Search over biaxial strain in the (0001) plane for the target effective hole mass of NaLiNb2O6 (R3)

This memo records a search for the biaxial strain in the (0001) plane at which NaLiNb2O6 (R3) has an effective hole mass of 2.40 mₑ, within 0.04 mₑ, using PBE in SIESTA. Structures: relaxed in advance with PBEsol, not with the method used for these values. Only the settings -2, -1, 0, +1 and +2 % can be run.

The search starts at 0 %, which gives 2.55 mₑ.

The value is too high, and the direction of change is not yet known. A second run at +1 % gives 2.76 mₑ.

A straight line through the last two runs reaches the target at about -0.7 %. The nearest available setting is -1 %, which gives 2.42 mₑ.

This is within tolerance of the target, and the search ends.